Finding the share of Ga replaced by Al that gives MgGa4CdO8 (F-43m) a chosen shear modulus

The aim is to find the share of Ga replaced by Al at which MgGa4CdO8 (F-43m) has a shear modulus of 61.0 GPa, within 0.5 GPa. Method: SevenNet-0 in SevenNet 0.13.0. Calculations can be done at 25, 50, 75 and 100 % and at no other setting.

The first run, at 75 %, gives 64.0 GPa. The result is too high, and a single run cannot tell which way to move. At 25 % it is 58.3 GPa. A linear estimate from the last two runs puts the target near 49 %. The closest setting, 50 %, gives 61.3 GPa. This meets the target of 61.0 GPa within the tolerance, and the search ends after three runs.

The table below lists all runs in the order they were made.

```
share replaced (%)  shear modulus (GPa)
75                                 64.0
25                                 58.3
50                                 61.3
```